Task: find the biaxial strain in the (111) plane at which the density of RbCl (CsCl type) reaches 3.27 g/cm³, within 0.01 g/cm³. Calculations with SevenNet-0+D3(BJ) in SevenNet answer this. The answer must come from runs at 0, +1, +2 and +3 %, since these are the only settings that can be computed.

The search begins at 0 %, with a result of 3.31 g/cm³.

The value is too high. Since stretching a crystal usually lowers its density, the next run uses +1 %, which gives 3.28 g/cm³. That meets the target within the tolerance. The search stops here after two runs.